A search of crystals of space group R-3m for a given minimum direct gap

The target is a minimum direct gap of 7.686 eV, within 0.200 eV. The candidates are 13 crystals of space group R-3m. They are calculated one after the other with DD-r2SCANH in VASP. Before these calculations, the structures had been relaxed with HSE06. The table lists the mean atomic mass of each candidate, which is already known:

```
candidate  mean atomic mass (u)
NaN3                      16.25
AlAgSe2                   73.20
LiN3                      12.24
NaGaO2                    31.18
AlAgS2                    49.74
CaZnO2                    34.36
LiGaO2                    27.17
BaZnO2                    58.68
SrZnO2                    46.25
AlAgO2                    41.71
KN3                       20.28
GaAgO2                    52.40
LaCuO2                    58.61
```

We rely on a trend seen in crystals of space group R-3m. There, the minimum direct gap is mostly smaller when the mean atomic mass is higher. The trend applies only to crystals of space group R-3m.

We start with BaZnO2, which gives 5.860 eV.

The result is below the target, so we pick a crystal with a lower mean atomic mass. This is AlAgO2, with 41.71 u. It yields 4.606 eV.

The result for AlAgO2 moved away from the target, against the rule of thumb. So the mean atomic mass is not all that counts. The search continues. Since the result is too low, the next choice is LiN3, with a lower mean atomic mass of 12.24 u. The calculation gives 7.569 eV.

The result matches the target within the tolerance. The search ends with this crystal after three runs.